We wish to determine the strain along [010] under uniaxial stress that brings the volume per atom of HfTi2MoC4 (C2/m) to 10.72 Å³, to within 0.02 Å³. The calculations are made in VASP with r2SCAN. In the present case, a calculation can be run at -2.4, -1.2, 0, +1.2 and +2.4 % only.

To begin with, we try -2.4 %, and the result is 10.58 Å³.

Our result is too low, and we use what is known to decide the next step. As stretching a crystal usually gives it more volume, the appropriate setting is 0 %. With it we obtain 10.73 Å³.

With this result the target is met within the tolerance. In total the search required two runs.